The question was what biaxial strain in the (0001) plane brings the density of Ni3Se2 (R32) to 7.79 g/cm³, give or take 0.01 g/cm³. I searched for the answer with PBEsol in VASP. I can't choose the setting freely. The runs can be done at -1.5, -1, -0.5 and 0 % and at no other values.

I began with 0 %, which gave 7.64 g/cm³.

The last result was too low, and since stretching a crystal usually lowers its density, -1 % was the sensible next setting. That run gave 7.74 g/cm³.

A linear estimate from the two latest runs gives about -1.50 %. The nearest available setting is -1.5 %, and there the result was 7.79 g/cm³.

This meets the target of 7.79 g/cm³ within the tolerance, and I ended the search after three runs.